### Finding a target Fermi velocity among crystals that contain lead

Which of these 14 crystals that contain lead has a Fermi velocity of 11.95 ×10⁵ m/s, to within 0.40 ×10⁵ m/s? We find out by calculating candidates one after another with PBEsol in GPAW. We already have the mean nearest-neighbour distance of every candidate from earlier calculations. The table sums it up.

| candidate | structure | mean nearest-neighbour distance (Å) |
|---|---|---|
| SiPbSb2 | P3m1 | 2.769 |
| Pb2PH | P3m1 | 2.534 |
| Ti2SiPb | P-6m2 | 2.617 |
| PbBi | CsCl type | 3.393 |
| Li2AgPb | F-43m | 2.873 |
| CuPbBi2 | P4/mmm | 3.059 |
| MgZnAgPb | F-43m | 2.985 |
| GePb2C | R3m | 2.408 |
| LiPb | P4/mmm | 3.043 |
| Sc2ZnPb | P4/mmm | 2.946 |
| InPb2 | I4/mmm | 3.312 |
| InPbSe2 | P4/mmm | 2.982 |
| SiPb3 | P-4m2 | 2.778 |
| HgPbTe2 | R-3m | 3.073 |

For crystals that contain lead, earlier results point to a trend: the mean nearest-neighbour distance and the Fermi velocity mostly rise together. So a larger mean nearest-neighbour distance suggests a higher Fermi velocity, and we pick accordingly. First up is GePb2C, with a Fermi velocity of 5.72 ×10⁵ m/s. That is too low, so we move to a crystal with a larger mean nearest-neighbour distance: Sc2ZnPb, at 2.946 Å. It gives 3.15 ×10⁵ m/s. The result for Sc2ZnPb goes the opposite way from what the rule of thumb suggests. Clearly more than mean nearest-neighbour distance is at play here. We keep going. Since the value is too low, we try PbBi, which has a larger mean nearest-neighbour distance of 3.393 Å. Result: 11.73 ×10⁵ m/s. The search is done, since this crystal is the match. Total: three runs.